We screen 12 crystals that contain palladium for a net spin moment per atom of 0.591 μB, within 0.070 μB, calculating one candidate after another with PBE in CP2K. All structures had been relaxed with PBEsol before these calculations. The table lists the density of states near the Fermi level of the candidates, taken from earlier calculations.

| candidate | DOS within 0.2 eV of the Fermi level (states/eV per atom) |
|---|---|
| Co3Pd3Si2Ge (P-6) | 0.83 |
| Mn2AgPdAs2 (P-4m2) | 0.52 |
| Fe3PdB2 (Fmm2) | 0.50 |
| Ni3Pd (C2/m) | 1.49 |
| FePd (C2/m) | 0.65 |
| Fe2PdPt (Pmmm) | 0.63 |
| CoPd (NiAs type) | 0.99 |
| Fe2CoPd (P4/mmm) | 0.92 |
| Fe3NiPdPt (Amm2) | 0.55 |
| FePd6Pt (P4/mmm) | 2.10 |
| MnFePd6 (Fm-3m) | 1.66 |
| NiPd3 (P6_3/mmc) | 2.69 |

Among crystals that contain palladium, a higher density of states near the Fermi level has mostly gone with a smaller net spin moment per atom in earlier results. The search uses this as a guide. The first candidate is Fe3NiPdPt, with a net spin moment per atom of 1.647 μB. The result is too high. Next is MnFePd6, whose density of states near the Fermi level is higher (1.66 states/eV per atom), giving 0.566 μB. With the target of 0.591 μB met within tolerance, this crystal ends the search. In total, two runs were made.